Using PBE in the unnamed plane-wave code, we calculate the maximum zone-centre phonon frequency without LO shift of 9 crystals that contain aluminium one at a time until one comes to 933.36 cm⁻¹, within 20.00 cm⁻¹. The mean atomic mass needs no new calculation. The values for all candidates are these:

```
candidate,mean atomic mass (u)
AlGaFe2 (P4/mmm),52
Al3BN4 (Cmc2_1),18
Al2AsP (R-3m),40
Y2ScAlN4 (I4/mmm),38
V2Al (P4_2/mnm),43
Al2AsP (C2),40
AlGaO3 (R-3),29
AlAsO4 (I-4),28
Al4GaP5 (Imm2),33
```

Earlier results for crystals that contain aluminium show that those with a higher mean atomic mass mostly have a lower maximum zone-centre phonon frequency without LO shift, and we use this to guide the choice.

Starting with AlGaFe2, we get 313.32 cm⁻¹. The value is too low. AlAsO4 has a lower mean atomic mass, namely 28 u, so it comes next, giving 928.56 cm⁻¹. Its value matches the target of 933.36 cm⁻¹ within the tolerance, so this is the crystal the search was meant to find.